The question was which of 12 crystals that contain arsenic has a minimum direct gap of 0.176 eV, within 0.040 eV. We calculated the minimum direct gap for one candidate at a time with LDA in GPAW 26.7.0. The structures used here had been relaxed beforehand with r2SCAN.

We used the known mean atomic mass of the candidates, listed here.

```
candidate,structure,mean atomic mass (u)
AlGa4As5,Cm,68
Al5GaAs6,Cm,55
GaAlAs2,P3m1,62
AlAs,Pa-3,51
AlGa2AsN2,C222_1,45
Ga4As3P,Cm,67
In6AsP5,C222,77
Ga5As3P2,Imm2,64
AlGa4As5,R3m,68
AlSbAs2,Pmn2_1,75
Ga2AsP,P-4m2,61
Al6AsP5,Cm,33
```

For crystals that contain arsenic, earlier results indicated that the minimum direct gap is mostly smaller where the mean atomic mass is higher. The choice was guided by this.

The first candidate was AlGa2AsN2, and its minimum direct gap came out as 0.977 eV. Too high. The next candidate, AlGa4As5 (Cm), had a higher mean atomic mass of 68 u and came out at 0.577 eV. This was too high, so a crystal with a higher mean atomic mass came next: In6AsP5, whose mean atomic mass is 77 u. It gave 0.189 eV. So this was the crystal in question, found after three runs.